## Tuning the lattice parameter c of Ga2AsP (P2_1/m) by share of Ga replaced by Al

The question addressed here is what share of Ga replaced by Al gives Ga2AsP (P2_1/m) a lattice parameter c of 7.047 Å, allowing a deviation of 0.007 Å. It is answered by calculations with HSE06 in the unnamed plane-wave code. Only the following settings can be computed: 0, 25, 62.5, 75 and 100 %.

Starting at 25 %, the calculation returns 6.937 Å. As the value falls short of the target and the direction is not yet known, the next run is placed at 75 %. It gives 7.005 Å. Since the last change was in the correct direction but insufficient, 100 % is tried next and yields 7.045 Å. As this lies within the tolerance around the target value, 7.047 Å, the search stops here after three runs.

The table below lists each run described above, in the sequence in which it was performed.

| share replaced (%) | c (Å) |
|---|---|
| 25 | 6.937 |
| 75 | 7.005 |
| 100 | 7.045 |